Among 10 crystals that contain zirconium, I searched for one whose density of states near the Fermi level is 0.83 states/eV per atom to within 0.01 states/eV per atom. Each candidate was calculated separately with r2SCAN in VASP.

From earlier calculations I already have the mean nearest-neighbour distance for every candidate, as shown in the following table.

| candidate | mean nearest-neighbour distance (Å) |
|---|---|
| SrMgZrVO6 (F-43m) | 2.093 |
| ZrMo2N3 (Immm) | 2.149 |
| ZrGaCo2 (Heusler) | 2.609 |
| ZrMoSi2 (Pmm2) | 2.624 |
| ZrTi3N4 (Pm-3m) | 2.175 |
| ZrNbN2 (P4/mmm) | 2.247 |
| ZrSnTe4 (Cmmm) | 2.893 |
| ZrHg3 (Cu3Au type) | 3.124 |
| ZrTiVSi3 (Amm2) | 2.620 |
| ZrTi3Si4 (Pmmm) | 2.686 |

Earlier results for crystals that contain zirconium link the two properties: a larger mean nearest-neighbour distance mostly means a higher density of states near the Fermi level. I pick the candidate accordingly. I started with SrMgZrVO6 and obtained 0.28 states/eV per atom. The result is below the target. Next came ZrHg3, with a larger mean nearest-neighbour distance of 3.124 Å, which gave 0.83 states/eV per atom. This crystal is the one I was looking for.